The question is at which biaxial strain in the (001) plane the density of Mg2TiO4 (Imma) reaches 3.51 g/cm³, within 0.01 g/cm³. I answer it with PET-MAD-S 1.6 calculations in UPET 0.3.1. I can run the calculation at -1.5, 0, +1.5 and +3 % and at no other setting.

My first setting was 0 %, which gives 3.55 g/cm³. It is known that stretching a crystal usually lowers its density. The value I have is too high, so I stepped to +3 % on the appropriate side and obtained 3.47 g/cm³.

A linear estimate from the last two points puts the target near +1.5 %. I ran the closest setting, +1.5 %, and got 3.51 g/cm³. That is within tolerance, so I stopped there.